Which crystal, of 12 crystals that contain aluminium, reaches a maximum zone-centre phonon frequency without LO shift of 358.2 cm⁻¹, within 20.0 cm⁻¹? Candidates are calculated singly with MACE-MPA-0 in MACE 0.3.16. For every candidate the mean atomic mass is known in advance:

```
candidate   structure  mean atomic mass (u)
ScAl3In2N6       P3m1                 36.63
AlIn2Sb2P       I-4m2                 88.52
AlGa3In4N8         Pm                 50.47
LaScAl2O6         R32                 33.38
AlGaIn3As5        R3m                 81.58
Al4InBN6           Cm                 26.47
Mn2AlGaPb2       P4mm                103.50
Y4AlN5           R-3m                 45.26
LiAl2Pd       Heusler                 41.83
AlIn2AsP2        P3m1                 65.58
ScAlBi2O6        C2/m                 58.59
LaAl7Au3         R-3c                 83.52
```

The choice is guided by earlier results for crystals that contain aluminium: where the mean atomic mass is higher, the maximum zone-centre phonon frequency without LO shift is mostly lower. The search starts with AlIn2AsP2, which gives 411.1 cm⁻¹. Since the value is too high, LaAl7Au3 is tried next for its higher mean atomic mass of 83.52 u. It gives 326.8 cm⁻¹. By a straight line through the two latest results, the target lies near a mean atomic mass of 76.84 u. AlGaIn3As5, at 81.58 u, is nearest and gives 332.9 cm⁻¹. After three runs, no match has been found. The results and the guiding rule place the mean atomic mass of the wanted crystal between 65.58 u and 81.58 u, but no untried candidate lies in that interval. The nearest value came from AlGaIn3As5: 332.9 cm⁻¹.